# Target mean nearest-neighbour distance: a search among crystals of space group F-43m

This memo tracks a search through 12 crystals of space group F-43m for a mean nearest-neighbour distance of 2.047 Å, within 0.030 Å. Each candidate is run separately with r2SCAN in VASP. Here is the known mean atomic mass for every candidate.

| candidate | mean atomic mass (u) |
|---|---|
| InAgAuPd | 131.52 |
| In2AsP | 83.88 |
| MgSc4ZnO8 | 28.39 |
| BaCaScTaO6 | 49.93 |
| NaLaHfPbO6 | 64.36 |
| Mg2AuGe | 79.55 |
| Ta4GaTe4Se4 | 124.60 |
| MgIn4CdS8 | 60.89 |
| Ag2AuSn | 132.85 |
| InCu2Ag | 87.45 |
| NaLuCo4O8 | 40.12 |
| ZnCdRh4O8 | 51.24 |

Earlier results for crystals of space group F-43m show that a higher mean atomic mass mostly goes with a larger mean nearest-neighbour distance. We use that to guide the choice.

1. We start with NaLaHfPbO6. Its mean nearest-neighbour distance is 2.214 Å.
2. Above target, so on to ZnCdRh4O8, where the mean atomic mass is lower (51.24 u). It gives 2.043 Å.

This is the crystal we were looking for, so the search stops after two runs.